We want to find the strain along [100] under uniaxial stress at which Ba3ZrTi2O9 (P4mm) has a band gap of 1.835 eV, with a tolerance of 0.009 eV. To do this, we run rev-vdW-DF2 calculations in CP2K 2026.2 at several settings. Before these calculations, the structures had been relaxed with another method, PBEsol. Runs were not possible at arbitrary settings. We could use -1.2, 0, +1.2 and +2.4 % and no others.

Our first calculation is at 0 %. The result is 1.861 eV.

The value is too high so far. Since one result says nothing about the direction, we try a second setting, +2.4 %, and obtain 1.771 eV.

The last two runs define a straight line, and it meets the target at about +0.7 %. Since +1.2 % is the nearest setting we can use, we run there and find 1.815 eV.

No available setting gives a result within the tolerance. The neighbouring settings 0 % and +1.2 % bracket the target of 1.835 eV, yet both miss it. Of the two, +1.2 % comes closest, at 1.815 eV. Interpolating linearly between them, we would expect the target near +0.7 %.